### Search over strain along [0001] under uniaxial stress for a chosen volume per atom of CoRu (P3m1)

Goal: a volume per atom of 11.99 Å³ for CoRu (P3m1), within 0.01 Å³, by adjusting the strain along [0001] under uniaxial stress. All runs use PBEsol in VASP. Calculations can be run at -0.8, 0, +0.8 and +1.6 %, but not at values in between or beyond these.

At 0 %, the first calculation yields 11.94 Å³. The value so far is too low. Since stretching a crystal usually gives it more volume, I moved to +0.8 %, which gave 11.99 Å³. With that, the target is met and no further runs are needed.